At which share of Ga replaced by Al does the band gap of Ga2O3 (C2/m) reach 3.430 eV, within 0.100 eV? This was determined by LDA calculations in GPAW 26.7.0. Only the following settings can be computed: 0, 25, 50, 75 and 100 %.

Starting at 0 %, the calculation returns 2.092 eV. With the first run at the outermost setting and its value too low, only settings on the opposite side are left to consider. The next run, at 50 %, gives 3.369 eV. With 3.369 eV at 50 %, the target of 3.430 eV is met after two runs.